For GaInO3 (R-3), the aim is a band gap of 1.715 eV, within 0.009 eV. The biaxial strain in the (0001) plane is varied, and each setting is calculated with PBEsol in VASP. No settings other than -0.5, 0, +0.5 and +1 % can be run.

At +1 %, the first calculation gives 1.535 eV. The opening run, at an outermost setting, returned a value below the target. All remaining candidates lie on one side of it. The search continues with 0 %, which gives 1.664 eV.

A linear estimate from the last two results points to about −0.40 %. The closest setting that can be used is −0.5 %. It yields 1.718 eV. At −0.5 %, the value of 1.718 eV lies close enough to 1.715 eV. The search is complete after three runs.